**Finding the pressure that gives MgVAsO6 (Cm) the desired volume per atom**

This section follows a search for the pressure that brings the volume per atom of MgVAsO6 (Cm) to 10.568 Å³, with a tolerance of 0.050 Å³, based on PET-OMAD-S runs in UPET 0.3.1. Runs are available at 0, 1.5, 3 and 4.5 GPa and at no other settings, which means the setting in question can only be one of these.

The first run, at 0 GPa, gives 12.558 Å³.

It is known that pressure lowers the volume per atom. With the current value too high, this pointed the search toward 1.5 GPa, and the run there gave 10.877 Å³.

Continuing in the same direction, the next run at 3 GPa gives 10.544 Å³.

That is close enough to 10.568 Å³ to fall within the tolerance, and no further runs were needed.

By interpolation between the runs, exactly 10.568 Å³ would fall at about 2.89 GPa.

Each run mentioned above appears in the table that follows, listed in the sequence in which it was made.

<table>
<tr><th>pressure (GPa)</th><th>volume per atom (Å³)</th></tr>
<tr><td>0</td><td>12.558</td></tr>
<tr><td>1.5</td><td>10.877</td></tr>
<tr><td>3</td><td>10.544</td></tr>
</table>